The question is which of 12 crystals that contain iodine has a Young's modulus of 22.43 GPa, within 4.00 GPa. I answer it by calculating the candidates one after another with PBEsol in the unnamed code.

Earlier calculations already provide the volume per atom of each candidate. I list these values here.

```
candidate	structure	volume per atom (Å³)
Cs2PtI3Cl	Amm2	44.578
CuAgI2	P3m1	29.546
CaI2	Pnnm	39.773
InI	NiAs type	39.456
Cs5RbI6	P-3m1	54.454
FePI	Pmn2_1	17.360
In4I2BrCl	Cm	32.066
Th2BiIO2	P4mm	21.981
LaI	NiAs type	31.297
CsAg2I3	Cmcm	38.520
CsK3I2Cl2	I4/mmm	40.528
BaInIO2	Cmcm	25.165
```

Among crystals that contain iodine, earlier results show that a larger volume per atom mostly goes with a lower Young's modulus. I let this guide which candidate to try.

1. First I calculated Cs2PtI3Cl, and the Young's modulus is 13.25 GPa.
2. Since the result is too low, I moved to CsK3I2Cl2, whose volume per atom is smaller at 40.528 Å³. The result is 17.03 GPa.
3. A straight line through the last two results puts the target at a volume per atom of about 34.742 Å³. Of the remaining candidates, In4I2BrCl comes nearest (32.066 Å³), and it gives 23.67 GPa.

This is the crystal I was looking for, so the search ends after three runs.